Among 11 crystals of space group Amm2 that contain phosphorus, I'm looking for one whose shear modulus comes to 46.46 GPa, within 3.00 GPa. Method: PET-OMat-S in UPET 0.3.1, one candidate per run.

The table lists the formation energy of each candidate, known from previous calculations.

\begin{tabular}{lr}
\hline
candidate & formation energy (eV/atom) \\
\hline
Au4SnPbP4 & -0.1610 \\
Al2Ga2AsP3 & -0.4874 \\
Ga4SbAsP2 & -0.2773 \\
Y3Sc3FeP2 & -0.7169 \\
TaNb5P6 & -0.9788 \\
In4SbAs2P & -0.1739 \\
Ga4SbAs2P & -0.2642 \\
Al4SbAs2P & -0.3885 \\
Hf3CoNi2P3 & -1.0125 \\
Li4P3C2N & -0.2119 \\
Na6SbPTe8 & -0.5188 \\
\hline
\end{tabular}

Guide for the choice: in earlier results for crystals of space group Amm2 that contain phosphorus, those with a higher formation energy mostly have a lower shear modulus.

1. I started with Ga4SbAsP2, which gives a shear modulus of 38.25 GPa.
2. That's too low, so next is a crystal with a lower formation energy: Al4SbAs2P, at −0.3885 eV/atom. It gives 35.38 GPa.
3. Against the rule of thumb, Al4SbAs2P moved away from the target. Formation energy is a guide, not the whole story. Because the last result is too low, we move to Al2Ga2AsP3, whose formation energy of −0.4874 eV/atom is lower. The calculation yields 45.43 GPa.

This result fits, so this crystal is the answer and the search ends.